The target is a volume per atom of 20.4 Å³ for PbClF (P4/nmm), within 0.1 Å³. To find the pressure that gives it, runs with r2SCAN in GPAW were made. Only the following settings are available for the runs: 0, 1, 2 and 4 GPa.

With the first setting, 1 GPa, the value is 20.0 Å³.

It is known that pressure lowers the volume per atom. As the current value is too low, the next setting is 0 GPa, and it gives 20.4 Å³.

That is close enough to 20.4 Å³, so the search stops after two runs.